To find which of 12 crystals that contain lithium reaches a volume per atom of 8.12 Å³ within 0.50 Å³, calculations with PBEsol in VASP 6.6.1 are made candidate by candidate. Already known for each candidate is the mean atomic mass, given in the following table.

```
candidate           structure  mean atomic mass (u)
LiAgSb2F12               R-3m                    37
LiFeN                  P6_3mc                    26
LiCdCl3      cubic perovskite                    45
NaLiV2O6                 C2/c                    23
Li2CrO4                  Cmcm                    19
BaLi2MgP2O8             P-3m1                    26
LiAlO2                 Pna2_1                    16
Li3HF2                   C2/c                    10
Li2W3O9                 P-3m1                    51
LiZr2AlO6                Pmm2                    31
LiCuBrF                  P3m1                    42
LiGa3Tl3Bi               P4mm                   130
```

Among crystals that contain lithium, a higher mean atomic mass has mostly gone with a larger volume per atom in earlier results, and this guides the search. To begin with, LiZr2AlO6 is calculated and yields 12.77 Å³. Since the result is too high, the next candidate has a lower mean atomic mass. This is Li3HF2, at 10 u, and it gives 8.03 Å³. Since this is within the tolerance of the target value, this crystal is the one that was looked for, found after two runs.